# Picking out one of the crystals that contain beryllium by its volume per atom

The task here is to pick out, from 12 crystals that contain beryllium, one with a volume per atom of 6.57 Å³ to within 0.40 Å³. The volume per atom is calculated one crystal after another, using PBE in VASP 6.6.1.

Here is the known mean atomic mass for every candidate:

```json
[
  {"candidate": "BeCd2S3 (Cmmm)", "mean atomic mass (u)": 55},
  {"candidate": "Mg2BeS3 (I4mm)", "mean atomic mass (u)": 26},
  {"candidate": "BeC (Cmcm)", "mean atomic mass (u)": 11},
  {"candidate": "BeMo (rock salt)", "mean atomic mass (u)": 52},
  {"candidate": "LiBeAl (P3m1)", "mean atomic mass (u)": 14},
  {"candidate": "Dy3Be2Se (P4/mmm)", "mean atomic mass (u)": 97},
  {"candidate": "YBe (CsCl type)", "mean atomic mass (u)": 49},
  {"candidate": "Be2SeO2 (P4/mmm)", "mean atomic mass (u)": 26},
  {"candidate": "BeSb (WC type)", "mean atomic mass (u)": 65},
  {"candidate": "ZnBe3Se (P6/mmm)", "mean atomic mass (u)": 34},
  {"candidate": "MgBeI4 (P4_2/mmc)", "mean atomic mass (u)": 90},
  {"candidate": "TbBeC (P-6m2)", "mean atomic mass (u)": 60}
]
```

Among crystals that contain beryllium, a higher mean atomic mass has mostly gone with a larger volume per atom in earlier results, so the search uses that as a guide.

First candidate: MgBeI4. Its volume per atom comes out at 38.62 Å³.

That's too high, so next is a crystal with a lower mean atomic mass: BeC, at 11 u. It gives 6.59 Å³.

This result fits, so this crystal is the answer and the search ends.